Our task is to find the pressure that brings the longitudinal speed of sound of AlRu (CsCl type) to 6.817 km/s, within 0.050 km/s. Each trial is a calculation with PET-OMAD-S, run in UPET. Runs can only be made at 0, 3, 6 and 12 GPa.

The first run, at 0 GPa, gives 6.453 km/s. The opening run, at one extreme of the settings, fell short of the target. Because of this, only settings on one side are left. We try 3 GPa next and obtain 6.587 km/s. A straight line through the last two runs reaches the target at about 8.1 GPa. The nearest available setting is 6 GPa, which gives 6.719 km/s. The direction was right and the step too short. A run further on, at 12 GPa, gives 6.976 km/s. No available setting meets the target. Between the neighbours 6 GPa and 12 GPa the result crosses 6.817 km/s, but both miss it by more than the tolerance. The nearer one is 6 GPa, which gives 6.719 km/s. Drawing a straight line between them, we would expect the target at about 8.3 GPa.